## Finding the strain along [110] under uniaxial stress at which CdSe (zinc blende) reaches a given transverse strain

CdSe (zinc blende): which strain along [110] under uniaxial stress gives a transverse strain of 1.02 %, to within 0.10 %? Calculations with LDA in CP2K 2026.2 should answer this. Only -3, -1.5, +1.5 and +3 % can be run, and nothing else is available.

Run 1, at +1.5 %, gives -0.55 %.

The result is too low, and a crystal that is stretched in one direction usually shrinks across it. Moved to -3 % accordingly, which gives 1.06 %. This is close enough to 1.02 %, so the search ends here, after two runs.